Which biaxial strain in the (110) plane gives ZrNbSi2O8 (I-4m2) a strain normal to the plane of −2.074 %, within 0.400 %, is the question here, and calculations with PBEsol in VASP settle it. We restrict the runs to -3, -1.5, +1.5 and +3 %, and no intermediate settings are computed.

At +3 %, the first calculation yields −3.897 %.

The value so far is too low. Since a crystal that is stretched in a plane usually gets thinner across it, the search moves to −1.5 %, which gives 1.980 %.

A linear estimate places the target at about +1.6 %. Taking the nearest available setting, +1.5 %, we obtain −1.962 %.

This is within the tolerance of the target value, so the search ends.